The following runs, performed with PBE in VASP, seek the strain along [11-20] under uniaxial stress that brings the mean nearest-neighbour distance of Mn3CdTe4 (P-3m1) to 2.877 Å, with a tolerance of 0.001 Å. Calculations are available only at the following settings: 0, +1, +2 and +3 %.

The first run, at 0 %, gives 2.893 Å.

At the extreme setting used first, the value was too high. This leaves only the settings on one side to be tried. The run at +2 % gives 2.877 Å. This value meets the target of 2.877 Å within the tolerance, which concludes the search.